This search covers 9 crystals of space group P-6m2 that contain sulfur. The target maximum zone-centre phonon frequency without LO shift is 407 cm⁻¹, with a tolerance of 5 cm⁻¹. One candidate at a time is calculated with LDA, using VASP.

We already have the volume per atom of each candidate from earlier calculations. The values are as follows.

```
candidate  volume per atom (Å³)
Ca2TeS                   32.100
MoSeS                    18.171
WMoS4                    17.102
NaVSeS                   16.676
NaNbSeS                  18.145
WMoTe2S2                 20.383
NaTaSeS                  18.067
GaInSeS                  24.189
Lu2ScGaS6                21.692
```

For crystals of space group P-6m2 that contain sulfur, earlier results link volume per atom and maximum zone-centre phonon frequency without LO shift. When the volume per atom is larger, the maximum zone-centre phonon frequency without LO shift is mostly lower. This guides the search.

The search begins with NaVSeS, which gives 451 cm⁻¹. The result is too high. The search moves to a larger volume per atom. The next candidate is WMoTe2S2, at 20.383 Å³. It yields 408 cm⁻¹. The value meets the target of 407 cm⁻¹. The search ends with this crystal.